For AlCuS2 (I-42d), the biaxial strain in the (110) plane is sought at which the volume per atom equals 18.51 Å³ within 0.06 Å³. All runs use PET-OMAD-S in UPET 0.3.1. Of all possible settings, only -3, -1.5, 0, +1.5 and +3 % are covered by calculations.

At 0 %, the starting point, the result is 18.05 Å³.
Given that stretching a crystal usually gives it more volume, and that the present result is too low, the search continues with +3 %. The value there is 18.68 Å³.
Drawing a straight line through the two latest results puts the target near +2.2 %. At +1.5 %, the nearest setting, the result is 18.36 Å³.
Between +1.5 % and +3 %, which are neighbours among the available settings, the result passes through 18.51 Å³, yet neither run lands within the tolerance. The search ends with +1.5 % as the closest, at 18.36 Å³. Interpolating linearly gives about +2.2 %.